For SnO (single layer), the strain along a shortest lattice vector under uniaxial stress giving a band gap of 3.37 eV (within 0.01 eV) is determined by a series of r2SCAN runs in VASP. Relaxation of the structures had been carried out beforehand with PBE. No settings other than 0, +1.2, +2.4 and +4.8 % were considered in the runs.

At 0 %, the first run yields 3.39 eV. A value that is too high was obtained in the first run, which used the extreme setting. Only one side is therefore left, and +1.2 % is run next, giving 3.37 eV. This is within the tolerance, and the search is ended.